# Search over strain along [110] under uniaxial stress for a wanted volume per atom of CsRb3H4 (Pm-3m)

Here the strain along [110] under uniaxial stress is varied until the calculated volume per atom of CsRb3H4 (Pm-3m) lies within 0.02 Å³ of 28.86 Å³. All runs use PBE in GPAW. The available settings are -0.75, 0, +0.75 and +1.5 %, and runs at any other setting are not possible.

The first run, at 0 %, gives 28.97 Å³.

The value obtained so far is too high. Because stretching a crystal usually gives it more volume, the search moves to −0.75 %, which gives 28.85 Å³.

The value is close enough to the target, and the workflow ends the search at this point.